Calculations with MACE-MPA-0 in MACE search 13 crystals of four elements for a mean nearest-neighbour distance of 2.209 Å, within 0.030 Å, one candidate at a time.

Each candidate's mean atomic mass is known in advance, as the following table shows.

| candidate | structure | mean atomic mass (u) |
|---|---|---|
| La2BeSnO6 | R-3 | 50.2 |
| Li2FeP2S6 | P312 | 29.5 |
| Mg3Zn2CdSe6 | P31m | 65.8 |
| In4SbAsN2 | P3m1 | 85.5 |
| Y3Ga2InN6 | Cm | 50.4 |
| Hf2ZnCuO6 | R3 | 58.2 |
| Y2HfSiO7 | Cm | 45.1 |
| LiInIr4O8 | F-43m | 72.8 |
| TaNbV2O10 | Pm | 38.3 |
| Ba3ZrSn2O9 | Cmmm | 59.0 |
| Mg4Te2SeS | P-42m | 57.9 |
| La2TiFeSe6 | Fm-3m | 85.5 |
| BaSc2TiO6 | R32 | 37.1 |

Among crystals of four elements, a higher mean atomic mass mostly goes with a larger mean nearest-neighbour distance, as earlier results show. The search uses this to pick candidates.

1. We begin with BaSc2TiO6 and obtain 1.995 Å.
2. That is too low, so the next candidate has a higher mean atomic mass: Y3Ga2InN6, at 50.4 u. It gives 2.198 Å.

This matches the target of 2.209 Å, and the search stops after two runs.